Our aim was to tune the biaxial strain in the (100) plane until the mean nearest-neighbour distance of Si4SnC5 (I-4m2) came within 0.0010 Å of 1.9397 Å. All runs were done in tblite with GFN1-xTB. The calculations could be done at -1.5, -0.75, 0, +0.75 and +1.5 % only.

The first run, at +1.5 %, gives 1.9487 Å.
So far the value is too high. We know that stretching a crystal usually moves its atoms apart, so the next step was 0 %, which gave 1.9366 Å.
The target lies between the results at 0 % and +1.5 %, so we tried +0.75 %, which lies between them. It gives 1.9429 Å.
Neither 0 % nor +0.75 % gets within the tolerance of the target, even though 1.9397 Å lies between their results and no setting lies between them. The best we have is 0 % at 1.9366 Å. Interpolating linearly gives an estimate of about +0.37 %.